For ZrB2 (P6/mmm), which share of Zr replaced by Al gives a bulk modulus of 224.02 GPa within 2.00 GPa? Calculations with r2SCAN in VASP decide. The admissible settings are 0, 33.3, 66.7 and 100 %, and no others.

Run 1 (66.7 %): 201.43 GPa. The value is too low. One run does not give the direction, so a second run follows at 0 %: 243.60 GPa. The last two runs, joined by a straight line, put the target near 31 %. Run at 33.3 %, the closest available: 224.62 GPa. This is within the tolerance, and the search ends.

The following table gives every run above, in chronological order.

```
share replaced (%)  bulk modulus (GPa)
66.7                            201.43
0                               243.60
33.3                            224.62
```